## A target band gap among crystals that contain mercury

Let's find which of 11 crystals that contain mercury reaches a band gap of 1.062 eV, within 0.060 eV. The band gap of each candidate comes from PBEsol0 in VASP, one at a time. Before these calculations, the crystal structures had already been relaxed with PBE.

What we already know for every candidate is the mean atomic mass, listed here.

| candidate | structure | mean atomic mass (u) |
|---|---|---|
| HgCdTe2 | Ima2 | 142 |
| HgCdTe2 | P-4m2 | 142 |
| ZnCdHg2S4 | Cm | 88 |
| ZnHgPt2F12 | P-1 | 55 |
| Zn2CdHgS4 | P-42m | 72 |
| CdHgSeS | P3m1 | 106 |
| ZnCd2HgSe2S2 | R3m | 89 |
| HgCdTe2 | R3m | 142 |
| Cd4HgS5 | I-4m2 | 81 |
| MgHgO2 | P3m1 | 64 |
| HgCdTe2 | F-43m | 142 |

Among crystals that contain mercury, a higher mean atomic mass has mostly gone with a smaller band gap in earlier results, so we can use the mean atomic mass as a guide. For the first run we take ZnCd2HgSe2S2 and get 1.461 eV. The value is above the target, so we move to CdHgSeS, with its higher mean atomic mass of 106 u. It gives 1.172 eV. We're over the target, so the next candidate should have a higher mean atomic mass. HgCdTe2 (Ima2) has 142 u, and it comes out at 1.044 eV. So this crystal is the match, and the search ends after three runs.